**Finding a crystal with a set density among crystals that contain zinc**

Runs with PBEsol in CP2K are used to find a crystal with a density of 3.8 g/cm³, within 0.2 g/cm³. There are 12 crystals that contain zinc to choose from, and they are calculated one at a time.

Each candidate appears below with its known mean atomic mass.

| candidate | mean atomic mass (u) |
|---|---|
| Zn5Se2S3 (R3m) | 58 |
| MnZnNi2 (Pmmm) | 59 |
| MnZn (CsCl type) | 60 |
| BaZnF4 (R-3m) | 46 |
| Hf4ZnPt (C2/m) | 162 |
| ZnGeN2 (Pna2_1) | 42 |
| Mg2ZnN2 (I4/mmm) | 28 |
| ZnS (NiAs type) | 49 |
| ZnAg3 (Cu3Au type) | 97 |
| Ca2ZnO3 (Immm) | 32 |
| Zn2Si2Sb3As (C2) | 78 |
| Zn4SiSnO8 (F-43m) | 38 |

For crystals that contain zinc, earlier results link mean atomic mass and density. A higher value of one mostly comes with a higher value of the other. The choice of candidates follows this.

A first calculation for Zn4SiSnO8 yields a density of 5.9 g/cm³.

The value is above the target. The next candidate should have a lower mean atomic mass. Mg2ZnN2 has 28 u, and it gives 3.9 g/cm³.

The target of 3.8 g/cm³ is reached within the tolerance. This crystal is the answer, found after two runs.